The question was at which share of N replaced by P the mean nearest-neighbour distance of GaAl3N4 (P6_3mc) would be 1.99 Å, with a tolerance of 0.02 Å. It was answered by runs with PBE in VASP. At no setting other than 0, 25, 50, 87.5 and 100 % was a run possible.

A first calculation at 87.5 % yielded 2.24 Å. With the result too high and no direction yet known, the next run was placed at 50 %. It gave 2.05 Å. Since the previous step had not gone far enough, the next run went on to 25 %. It gave 1.98 Å. The target of 1.99 Å was thereby met within the tolerance, and the search ended after three runs.